We search 9 crystals that contain potassium for an effective electron mass of 0.479 mₑ, within 0.010 mₑ. Candidates are calculated one by one with SCAN in VASP. Before these calculations, each structure was relaxed with r2SCAN. The table below shows the minimum direct gap of each candidate, as found in earlier calculations.

```json
[
  {"candidate": "KBe2BCl2O3", "structure": "R32", "minimum direct gap (eV)": 6.3},
  {"candidate": "K4MgAsP", "structure": "R3m", "minimum direct gap (eV)": 0.9},
  {"candidate": "KBe2BBr2O3", "structure": "R32", "minimum direct gap (eV)": 5.4},
  {"candidate": "K4BeAsP", "structure": "R3m", "minimum direct gap (eV)": 1.4},
  {"candidate": "K2TeOF4", "structure": "Cmcm", "minimum direct gap (eV)": 5.4},
  {"candidate": "K3NaSe2O8", "structure": "P-3m1", "minimum direct gap (eV)": 4.5},
  {"candidate": "KSbS2", "structure": "C2/c", "minimum direct gap (eV)": 1.8},
  {"candidate": "K4CdAsP", "structure": "R3m", "minimum direct gap (eV)": 1.1},
  {"candidate": "KLaHf2O6", "structure": "Amm2", "minimum direct gap (eV)": 4.3}
]
```

Among crystals that contain potassium, those with a larger minimum direct gap mostly have a larger effective electron mass, according to earlier results. The search follows this. The first candidate is K2TeOF4. Its effective electron mass comes out as 1.591 mₑ. This lies above the target. We move to a smaller minimum direct gap and pick K4MgAsP (0.9 eV). It gives 0.236 mₑ. A straight line through the last two results puts the target at a minimum direct gap of about 1.7 eV. The closest remaining candidate is KSbS2, at 1.8 eV. It gives 0.480 mₑ. So this crystal is the one. The search took three runs.